# Identifying a crystal with a specified band gap among crystals of space group C2

We sought the crystal among 10 crystals of space group C2 whose band gap is 0.75 eV, within 0.08 eV. The band gap was calculated for one candidate at a time with LDA in CP2K 2026.2. The crystal structures had been relaxed beforehand with a different method, r2SCAN.

The following table lists the mean atomic mass, which is known for every candidate.

| candidate | mean atomic mass (u) |
|---|---|
| Si8Ge7C | 46.6 |
| Mg3Zn3Al4N8 | 27.2 |
| Ga2In3P5 | 63.9 |
| ZrTiN2 | 41.8 |
| Hg6TeS5 | 124.3 |
| Zr3Ge3N8 | 43.1 |
| AlGaIn2BSb5 | 94.6 |
| Rb2NaTi2AgO6 | 41.1 |
| Sc6GaInN8 | 35.4 |
| Ti4Si7Ge | 38.4 |

Earlier results for crystals of space group C2 show that those with a higher mean atomic mass mostly have a smaller band gap. This trend guides the choice of candidates. Rb2NaTi2AgO6 was calculated first and gave a band gap of 2.18 eV. Since the value was above the target, we chose a crystal with a higher mean atomic mass. The choice was AlGaIn2BSb5, at 94.6 u, which gave 0.00 eV. The last result fell short of the target. We therefore moved to a lower mean atomic mass and calculated Ga2In3P5 (63.9 u), obtaining 0.72 eV. It is therefore the crystal that was looked for. The search required three runs.